The question here is what biaxial strain in the (100) plane brings the band gap of RuO4 (C2/c) to 3.40 eV, to within 0.01 eV. Calculations with HSE06+D3(BJ) in VASP answer it. The geometries used here were relaxed with r2SCAN+D3(BJ) first. The runs are limited to the following settings: -3, -2, -1 and 0 %.

First run at 0 %: 3.50 eV. First run: an extreme setting, and the value is too high. There is nothing further out in that direction, so the search moves the other way. −2 % gives 3.43 eV. A linear estimate gives about −2.9 %. The closest available setting is −3 %, with 3.40 eV. Close enough to the target of 3.40 eV. Done after three runs.